At which pressure does the band gap of Sr2TiSnO6 (Fm-3m) reach 3.163 eV, within 0.007 eV? I answer this with PBE calculations in VASP 6.6.1. Available settings: 0, 1.5, 3, 4.5 and 6 GPa. Calculations at other settings are not possible.

Run one, at 0 GPa: 3.048 eV. My first run used the setting at one end of the range, and its result came out too low. That leaves only settings on one side, so I ran 1.5 GPa next, which gives 3.086 eV. The linear estimate from the last two runs is about 4.5 GPa. I run the closest setting, 4.5 GPa, and get 3.159 eV. The value is close enough to 3.163 eV, so I end the search after three runs.

Table of runs, in order of execution:

| pressure (GPa) | band gap (eV) |
|---|---|
| 0 | 3.048 |
| 1.5 | 3.086 |
| 4.5 | 3.159 |